Question: which biaxial strain in the (0001) plane gives SiGe15 (P3m1) a density of 5.091 g/cm³, to within 0.020 g/cm³? Runs with GPAW 26.7.0 at the PBE level settle it. We can run at -2.4, -1.2, 0, +1.2 and +2.4 % and at no other setting.

At 0 %, the starting value is 4.889 g/cm³.
So far the result is too low, and stretching a crystal usually lowers its density. The search therefore moves to −1.2 %, with 4.986 g/cm³.
From a straight line through the last two runs, the estimate is −2.5 %. The run at −2.4 %, nearest to it, gives 5.088 g/cm³.
That is within tolerance, so no further run is needed. The search took three runs.